Among 13 crystals that contain lithium, a crystal is sought whose band gap is 1.8 eV, to within 0.1 eV. For this purpose the band gap is calculated candidate by candidate with PBE using ABINIT 10.8.3.

The table below lists the formation energy of the candidates, as obtained in earlier calculations.

```
candidate	structure	formation energy (eV/atom)
LiScF4	R-3m	-3.483
LiAsO2	R-3m	-1.173
LiNbO3	P4/mbm	-2.459
NaLi6BiO6	R-3m	-1.634
LiMgVO4	Cmcm	-2.524
NaLi2C3N3O3	Cm	-0.999
Li4AgCl5	I4/mmm	-1.562
LiAgF2	Pmn2_1	-1.922
LiGaO2	Pna2_1	-2.005
LiMgN	half-Heusler	-0.649
K4LiGaF8	C2/m	-2.769
Li2AsPSe4	P1	-0.544
Li4ZrS3O	Cmc2_1	-1.619
```

The choice is guided by a trend seen in earlier results for crystals that contain lithium: among them, a higher formation energy mostly goes with a smaller band gap. The search begins with NaLi6BiO6, and its band gap is found to be 1.3 eV. To raise the result, a crystal with a lower formation energy is required, and LiAgF2, with -1.922 eV/atom, is selected. It gives 1.2 eV. The result obtained for LiAgF2 does not follow the expected trend and moves away from the target. Hence the formation energy is not all that counts, and additional candidates are calculated. A crystal with a lower formation energy is needed because the last value is too low. The choice falls on LiNbO3 (formation energy -2.459 eV/atom), which gives 1.8 eV. The target of 1.8 eV is met within the tolerance, and the search among the crystals ends here.